We look among 12 crystals of three elements for a density of 4.848 g/cm³ within 0.100 g/cm³, calculating one candidate after another with optB88-vdW in SIESTA 5.4.2.

Already available for all candidates is the mean atomic mass:

| candidate | structure | mean atomic mass (u) |
|---|---|---|
| Mg2OsH6 | Fm-3m | 27.21 |
| ZrHfS4 | P2/m | 66.33 |
| VCu3Se4 | P-43m | 69.68 |
| NbAlRu2 | Heusler | 80.51 |
| SnPbTe2 | Pmma | 145.28 |
| CdAsSe3 | R-3 | 84.85 |
| Si3Ge3N8 | Pm | 29.59 |
| Mg5ZnO6 | P31m | 23.57 |
| HfSnS4 | P-3m1 | 70.91 |
| LaSF | P4/nmm | 63.32 |
| ZrSiO4 | F-43m | 30.55 |
| LiMgSb | P4/nmm | 51.00 |

Among crystals of three elements, a higher mean atomic mass has mostly gone with a higher density in earlier results, and the choice follows this. The first run, for HfSnS4, gives 5.153 g/cm³. Too high, hence ZrHfS4, with mean atomic mass 66.33 u, which is lower. It gives 4.874 g/cm³. So this crystal is the one sought.